## The minimum direct gap as a selection criterion for crystals of two elements

This experiment searches 10 crystals of two elements for a minimum direct gap of 1.97 eV, allowing 0.20 eV either way. Each candidate is calculated separately with RPBE, using Quantum ESPRESSO. Lattice and atomic positions were taken from an earlier relaxation carried out with PBE.

The mean atomic mass of each candidate is already known and is listed below.

| candidate | structure | mean atomic mass (u) |
|---|---|---|
| MgTe | wurtzite | 76 |
| SiO2 | P4_12_12 | 20 |
| SiO2 | P3_221 | 20 |
| SiO2 | I-4 | 20 |
| HfO2 | Pca2_1 | 70 |
| RbAu | CsCl type | 141 |
| SiO2 | C2 | 20 |
| Rh2O3 | R-3c | 51 |
| CO2 | P6_222 | 15 |
| HfO2 | rutile | 70 |

Among crystals of two elements, a higher mean atomic mass has mostly gone together with a smaller minimum direct gap in earlier results. The search uses this as a guide.

Candidate 1 is SiO2 (I-4), giving 5.77 eV. The value is too high, so the search turns to a higher mean atomic mass: HfO2 (Pca2_1), at 70 u, gives 4.81 eV. Because the last result exceeds the target, RbAu is taken next for its higher mean atomic mass of 141 u. Its result is 1.93 eV. This value satisfies the tolerance, and the search among the crystals stops with this one.